## Finding the biaxial strain in the (001) plane that gives ZrSiO4 (I4_1/amd) a target minimum optical phonon frequency

We run the unnamed code with r2SCAN at several values of the biaxial strain in the (001) plane until the minimum optical phonon frequency of ZrSiO4 (I4_1/amd) lies within 1.00 cm⁻¹ of 127.13 cm⁻¹. We restrict the calculations to the settings -1, 0, +1 and +2 %, since the setup admits no others.

We start at 0 % and obtain 138.67 cm⁻¹. Too high. A single run gives no direction, so we add a run at +2 %, which yields 154.98 cm⁻¹. From a linear estimate through the last two points, the target lies at about -1.4 %. At the nearest setting, -1 %, we find 127.44 cm⁻¹. The result meets the target of 127.13 cm⁻¹ within the tolerance, so the search stops here.